Search log for Mg2OsH6 (Fm-3m): which biaxial strain in the (111) plane gives a band gap of 3.367 eV, with a tolerance of 0.004 eV? Each point is a PBE calculation in CP2K. The geometries used here come from an earlier relaxation with PBEsol. Runs can be done at -1.5, 0, +1.5 and +3 % only.

First run at 0 %: 3.356 eV.

Below target so far. To find out which way to go, the next run is at -1.5 % and gives 3.367 eV. Close enough to 3.367 eV. Done after two runs.